This section locates, by PBE calculations in GPAW 26.7.0, the thickness of a film with (110) faces for which the band gap of PbSe (rock salt) equals 1.2 eV within 0.1 eV. Calculations are available only at 4.4, 8.8, 13.2 and 17.6 Å.

At 17.6 Å, the first calculation yields 0.8 eV.

At the extreme setting the first result was too low, which leaves settings on one side only. The next run, at 8.8 Å, gave 1.1 eV. The result meets the target of 1.2 eV within the tolerance, ending the search after two runs.